Which of 13 crystals of space group Cm that contain phosphorus has a transverse speed of sound of 3.14 km/s, within 0.04 km/s? The transverse speed of sound is calculated for one candidate at a time with PBE in VASP.

The known mean atomic masses of the candidates are as follows.

```
candidate     mean atomic mass (u)
AlGaIn2AsP3                   61.8
Al4GaAsP4                     37.6
Al8AsP7                       31.7
Al3GaSbAs2P                   56.7
Al2Ga2SbAs2P                  62.0
AlGa3SbAs2P                   67.3
Al4As3P                       45.5
Al3Ga2InP6                    43.4
Ga4SbAs2P                     72.7
Al4Sb2AsP                     57.2
Al2AsP                        40.0
Al4SbAsP2                     45.8
Al4SbAs2P                     51.3
```

Within crystals of space group Cm that contain phosphorus, earlier work shows that a lower transverse speed of sound is mostly found together with a higher mean atomic mass, and candidates are chosen accordingly. Starting with Al8AsP7, one obtains 4.31 km/s. The value lies above the target, so Al2Ga2SbAs2P, whose mean atomic mass of 62.0 u is higher, is calculated next, giving 3.01 km/s. Linear estimation from the last two results points to a mean atomic mass near 59.0 u. Al4Sb2AsP, whose mean atomic mass is 57.2 u, is the closest left, and it gives 3.08 km/s. From the last two results, a linear estimate suggests a mean atomic mass of about 53.1 u. The remaining candidate nearest to this is Al4SbAs2P (51.3 u), giving 3.29 km/s. A straight line through the last two results puts the target at a mean atomic mass of about 55.5 u. Of the candidates left, Al3GaSbAs2P comes nearest (56.7 u), and it gives 3.14 km/s. With the target of 3.14 km/s met within the tolerance, the search ends here, after five runs, with this crystal.